## The share of S replaced by Se required for a prescribed volume per atom in ZnS (zinc blende)

Using GPAW at the rSCAN level, I search for the share of S replaced by Se that brings the volume per atom of ZnS (zinc blende) to 21.6 Å³, with a tolerance of 0.2 Å³. I could only run calculations at 0, 25, 50, 75 and 100 %, so the answer is restricted to these settings.

At 25 %, the first calculation yields 20.2 Å³. This is too low, and a single run does not show which direction to take, so I run a second calculation at 75 %. It gives 21.7 Å³. This matches the target of 21.6 Å³ within the tolerance, so I stopped the search after two runs.